This entry tracks a search over share of Zr replaced by Sn for Zr3HfO8 (C2/m). The target is a formation energy of -2.4251 eV/atom within 0.0700 eV/atom, and each run uses PBE in CP2K. Only 0, 33.3, 66.7 and 100 % are available as settings for the runs.

At 100 %, the first calculation returns -1.9586 eV/atom. With the starting run at the edge of the range and its value too high, all remaining candidates lie on one side. Result for 66.7 %: -2.4253 eV/atom. That is within tolerance, so the search stops here.